# The work function of films that contain silicon and the search for a specified value

The task is to identify which of 14 films that contain silicon has a work function of 5.06 eV, within 0.06 eV. The work function is calculated with PBEsol in GPAW, one candidate at a time.

Earlier calculations provide the mean nearest-neighbour distance for every candidate, as given in the following table.

| candidate | crystal structure | film | mean nearest-neighbour distance (Å) |
|---|---|---|---|
| HfCo2Si(110) | P4/mmm | 3.9 Å | 2.447 |
| Si2GeC(11-20) | R3m | 5.0 Å | 1.999 |
| Ta2NbSi2Ge4(001) | C222 | 13.4 Å | 2.612 |
| NaGa3Si(100) | – | 8 Å, Si at the surface | 2.635 |
| CoNiSi4(11-20) | R-3m | 7.5 Å | 2.306 |
| SnGeSiC(11-20) | R3m | 11.2 Å | 2.062 |
| SrSi2(110) | I4_1/amd | 4.7 Å | 2.599 |
| Ta3SiGe5(001) | C2 | 13.4 Å | 2.615 |
| WSiGe(100) | P4/nmm | 11.4 Å | 2.583 |
| TiSi(010) | Cmmm | 16.5 Å | 2.620 |
| CoNiSi2(001) | P2_1 | 13.3 Å | 2.303 |
| VSiC2(11-20) | P3m1 | 4.7 Å | 1.847 |
| Si3C(11-20) | P3m1 | 5.1 Å | 1.974 |
| VSi2(0001) | P6_222 | 8.4 Å | 2.469 |

The choice of candidates is guided by earlier results for films that contain silicon, in which a larger mean nearest-neighbour distance mostly accompanies a smaller work function.

The first calculation, for Ta2NbSi2Ge4(001), gives 4.37 eV.

As the result falls short of the target, the next candidate should have a smaller mean nearest-neighbour distance. CoNiSi4(11-20), at 2.306 Å, is chosen and yields 5.04 eV.

This result matches the target within the tolerance, so the crystal is the one being looked for. The search required two runs.